This section finds the pressure giving Si2CO6 (C2) a band gap of 7.41 eV, within 0.01 eV, using LDA calculations in CP2K 2026.2. Calculations are available only at 0, 2, 4, 6 and 8 GPa.

Run 1: 0 GPa, result 7.33 eV. 2 GPa is run second. The first run used an extreme setting and gave too low a value, which leaves only settings on one side. The value for 2 GPa is 7.41 eV. This value meets the target within the tolerance, and the search is finished after two runs.